### H9C14NO (P2_1/c): maximum zone-centre phonon frequency without LO shift against pressure

Runs in the unnamed plane-wave code with rVV10 are used to find the pressure at which the maximum zone-centre phonon frequency without LO shift of H9C14NO (P2_1/c) comes to 3408.9 cm⁻¹, to within 2.0 cm⁻¹. The choice is restricted to 0, 1.5, 3, 4.5 and 6 GPa.

Starting at 6 GPa, the value comes out at 3378.1 cm⁻¹. 3 GPa comes next and gives 3396.4 cm⁻¹. The opening run, made at the end of the range, came out too low, which left only one direction to search. A straight line through the last two runs reaches the target at about 1.0 GPa. The nearest available setting, 1.5 GPa, gives 3408.1 cm⁻¹. That meets the target of 3408.9 cm⁻¹ within the tolerance, so no further runs are needed.